Search among crystals that contain copper for a crystal with a set formation energy

The question addressed is which of 9 crystals that contain copper has a formation energy of -0.1914 eV/atom, within 0.0400 eV/atom. The formation energy is calculated one candidate at a time with r2SCAN in the unnamed plane-wave code. For each candidate, the mean nearest-neighbour distance has been determined in earlier calculations. These values are collected in the table below.

| candidate | mean nearest-neighbour distance (Å) |
|---|---|
| TaCu2W (Heusler) | 2.64 |
| AlCuPbAs2 (Pmmm) | 2.63 |
| InNiCuAg (P4/mmm) | 2.68 |
| CuAgBr2 (P3m1) | 2.50 |
| AlCu3 (I4/mmm) | 2.56 |
| Nb3Cu2 (I4/mmm) | 2.68 |
| Al2InCuO4 (P-6m2) | 1.94 |
| LiTaCu2S4 (P-42m) | 2.34 |
| Cu6PtAs (Fm-3m) | 2.62 |

In choosing candidates, use is made of earlier results for crystals that contain copper, in which a higher formation energy was mostly found where the mean nearest-neighbour distance was larger.

A first calculation was made for Al2InCuO4, giving -2.3385 eV/atom. The value is too low. The search moves to a larger mean nearest-neighbour distance. For CuAgBr2, with 2.50 Å, the result is -0.4560 eV/atom. From a straight line through the last two points, the target is expected at a mean nearest-neighbour distance of about 2.58 Å. The run was made for AlCu3, whose mean nearest-neighbour distance of 2.56 Å is closest, giving -0.1973 eV/atom. Since this crystal meets the target, it is taken as the result of the search, which required three runs.